## Exercise: matching a Young's modulus within a set of crystals that contain phosphorus

Among 13 crystals that contain phosphorus, we search for one with a Young's modulus of 87.85 GPa within 10.00 GPa, calculating each candidate separately with PBE in the unnamed code.

Before starting, we collect the volume per atom of each candidate from earlier calculations in a table.

| candidate | structure | volume per atom (Å³) |
|---|---|---|
| Ta2AsP | Pc | 16.73 |
| K4Na2Al2As3P | Cm | 27.43 |
| B2PN | P3m1 | 8.86 |
| LiZnP | half-Heusler | 15.82 |
| Ga4In2As3P3 | Cm | 23.98 |
| AlInSbP | R3m | 28.17 |
| TaSbP4O10 | Pc | 15.39 |
| In4AsP3 | P-43m | 27.19 |
| CdSnP2 | I-42d | 26.19 |
| Sr2SnSbP2 | P4mm | 29.10 |
| Y3ZnTlP4 | P-43m | 30.34 |
| Al2GaP3 | Imm2 | 20.89 |
| TaNbP2O10 | P4mm | 12.45 |

Among crystals that contain phosphorus, earlier results show that the Young's modulus is mostly lower where the volume per atom is larger. This rule guides the search.

1. A first calculation on Ta2AsP returns 278.72 GPa.
2. To bring the result down, the search picks a crystal with a larger volume per atom: Sr2SnSbP2 (29.10 Å³). It gives 57.39 GPa.
3. From a linear estimate, the target corresponds to a volume per atom near 27.40 Å³. The closest remaining crystal is K4Na2Al2As3P, at 27.43 Å³, and its result is 36.34 GPa.
4. Here the rule of thumb fails: K4Na2Al2As3P lies further from the target, so more than volume per atom matters. The search proceeds. As the value falls short of the target, the next candidate should have a smaller volume per atom. This is Ga4In2As3P3, at 23.98 Å³, which gives 94.80 GPa.

With this crystal the search ends after four runs.